### Which biaxial strain in the (001) plane gives GeO2 (Pbcn) the wanted strain normal to the plane

At which biaxial strain in the (001) plane does the strain normal to the plane of GeO2 (Pbcn) reach −0.939 %, within 0.100 %? We answer this with LAK calculations in VASP 6.6.1. Only the settings -1.5, -0.75, +0.75 and +1.5 % are available for runs.

We start at −1.5 % and obtain 0.996 %. So far the result is too high. It is known that a crystal that is stretched in a plane usually gets thinner across it, so −0.75 % is the next setting to try. It gives 0.458 %. A linear estimate from the last two points puts the target near +1.20 %. We run at +1.5 %, the closest setting, and get −0.925 %. This meets the target of −0.939 % within tolerance, and the search ends after three runs in total.